# A target Young's modulus among crystals that contain gallium

Among 16 crystals that contain gallium, one with a Young's modulus of 137 GPa is sought, within 6 GPa. The candidates are calculated one by one with PET-OMat-S in UPET 0.3.1. The table below lists the mean nearest-neighbour distance of each candidate. These values come from earlier calculations.

| candidate | mean nearest-neighbour distance (Å) |
|---|---|
| Ga3Sn (Cm) | 2.5982 |
| Ga2In2AsP3 (Amm2) | 2.4637 |
| YGa5N6 (Cm) | 1.9842 |
| Ga4SbN3 (P6_3mc) | 2.0916 |
| AlGaIn8As8P2 (Pm) | 2.5901 |
| GaIn5As2P4 (P1) | 2.5204 |
| GaIn3Sb4 (R3m) | 2.8053 |
| AlGa3SbAsP2 (Amm2) | 2.4405 |
| AlGa3P3N (Pmm2) | 2.2334 |
| GaIn3Bi2Sb2 (Cm) | 2.8228 |
| Y2AlGaPt8 (Cmmm) | 2.6621 |
| Al2Ga2InP5 (R3m) | 2.3950 |
| Cr4GaTlC2 (P-6m2) | 2.1871 |
| Al2Ga4Sb3P3 (Pm) | 2.4591 |
| AlGaB2N4 (Pm) | 1.6538 |
| GaIn7Sb7P (Cm) | 2.7552 |

Candidates are chosen with one trend in mind. In earlier results for crystals that contain gallium, those with a larger mean nearest-neighbour distance mostly show a lower Young's modulus.

The first crystal tried is AlGa3SbAsP2, with a Young's modulus of 96 GPa.

This lies below the target. Next is Cr4GaTlC2, whose mean nearest-neighbour distance is smaller, at 2.1871 Å. Its result is 203 GPa.

The linear estimate for the mean nearest-neighbour distance is about 2.3434 Å. Of the remaining crystals, Al2Ga2InP5 is closest, at 2.3950 Å. The value is 109 GPa.

A linear estimate from the last two results points to a mean nearest-neighbour distance near 2.3331 Å. The closest remaining candidate is AlGa3P3N (2.2334 Å). Its result is 141 GPa.

This crystal reaches 137 GPa within the tolerance. The search stops here.